Calculations with PBE in GPAW 26.7.0 are used to identify the biaxial strain in the (10-10) plane that brings the minimum direct gap of AlN (wurtzite) to 3.58 eV, within 0.02 eV. Results can be obtained at 0, +1, +2 and +3 %, and at no other settings.

The first run, at 0 %, gives 4.00 eV. At the limit of the range the value obtained was higher than required. The search therefore moves inward to +1 %, for which the calculation gives 3.92 eV. The direction of the last step was correct, but its size was insufficient, so a run at +3 %, beyond the previous setting, follows. It gives 3.58 eV. The result is therefore close enough to the target of 3.58 eV, and the search ends after three runs.